The density of crystals of space group P6_3/mmc that contain carbon and the search for a target value

In this section I try to find which of 12 crystals of space group P6_3/mmc that contain carbon has a density of 16.3 g/cm³ to within 0.4 g/cm³, calculating the density of one candidate after another with CHGNet 0.3.0 in the chgnet package.

The table below lists the known mean atomic mass of all the candidates.

```
candidate  mean atomic mass (u)
LiBC                         10
Ta4AlC3                      98
Ti2SnC                       57
TiC                          30
Ti2AlC                       34
Nb2InC                       78
C                            12
Cr2AlC                       36
TaC                          96
TaW3C2                      126
Ti2InC                       56
Hf3Al3C5                     61
```

Earlier results for crystals of space group P6_3/mmc that contain carbon show that those with a higher mean atomic mass mostly also have a higher density, and this trend was used to guide the choice of candidates.

Starting with Ti2SnC, the density comes out as 6.2 g/cm³.

As this is too low, a crystal with a higher mean atomic mass was needed, so TaW3C2 (mean atomic mass of 126 u) came next and gave 16.2 g/cm³.

This meets the target of 16.3 g/cm³ within the tolerance, so the search ends with this crystal after two runs.